The question here is what pressure brings the lattice parameter c of Ga6Se7 (P2_1/m) to 15.727 Å, to within 0.040 Å. Calculations with LDA in CP2K answer it. The runs are limited to the following settings: 0, 2, 4 and 8 GPa.

First run at 0 GPa: 16.504 Å. The value so far is too high. Since pressure usually shortens the lattice parameters, the next run goes to 4 GPa, which gives 15.999 Å.

A linear estimate gives about 6.2 GPa. The closest available setting is 8 GPa, with 15.707 Å. That is within the tolerance, so the search stops here.

Below is the full list of runs, in the order I made them.

```json
[
  {"pressure (GPa)": 0, "c (Å)": 16.504},
  {"pressure (GPa)": 4, "c (Å)": 15.999},
  {"pressure (GPa)": 8, "c (Å)": 15.707}
]
```